# Picking one of the crystals of three elements by its shear modulus

We look for a shear modulus of 34 GPa, within 4 GPa, among 13 crystals of three elements. Each candidate is calculated in turn with MACE-MPA-0 in MACE 0.3.16.

The table below collects the volume per atom for every candidate, as found in earlier calculations.

| candidate | volume per atom (Å³) |
|---|---|
| BaBe2P2 (I4/mmm) | 18.54 |
| Nb2Co3Ag (R-3m) | 14.06 |
| Zn2HgS3 (P3m1) | 22.33 |
| Al4CuIr (I422) | 15.34 |
| TiRu2Sn (Heusler) | 15.27 |
| CdPb2Se3 (P-3m1) | 27.77 |
| LaZrN2 (R-3m) | 14.71 |
| InCoNi (P3m1) | 14.75 |
| ErCo4Si (P-6m2) | 13.64 |
| B3P2N (Imm2) | 10.08 |
| MgZn3O4 (P3m1) | 12.35 |
| HfSi5N8 (R-3m) | 9.30 |
| Ni4WMo3 (P-6m2) | 13.34 |

Earlier results for crystals of three elements show that those with a larger volume per atom mostly have a lower shear modulus. This guides the choice of the next candidate.

For LaZrN2, the first candidate, the result is 114 GPa. That is above the target, so the next candidate has a larger volume per atom: Zn2HgS3, at 22.33 Å³. It gives 23 GPa. Below the target. Next is Al4CuIr, with a volume per atom of 15.34 Å³, which is smaller. The calculation gives 56 GPa. A linear estimate through the last two points gives a volume per atom of about 20.00 Å³. The remaining crystal closest to that is BaBe2P2, at 18.54 Å³. It comes out at 37 GPa. That matches the target 34 GPa within the tolerance, and the search ends after four runs.